For AlN (wurtzite), the aim is to find the biaxial strain in the (0001) plane at which the in-plane stress comes to 6.67 GPa within 0.70 GPa. Calculations with PBE+D4, carried out in CP2K, settle the matter. The calculations, however, can be carried out only at the settings -1.5, -0.75, +0.75 and +1.5 %, and the answer must therefore be sought among these values.

The search opens with a run at -1.5 %, which gives -7.30 GPa. It is known that more stretching needs more tensile stress. With the current value too low, this fixes the side on which the search must continue, and the run with -0.75 % returned -3.54 GPa.

On a linear estimate based on the last two runs the target lies at roughly +1.29 %. Of the settings available, +1.5 % comes closest, and there the result is 6.44 GPa. This meets the target: at +1.5 % the result is 6.44 GPa, after three runs in all.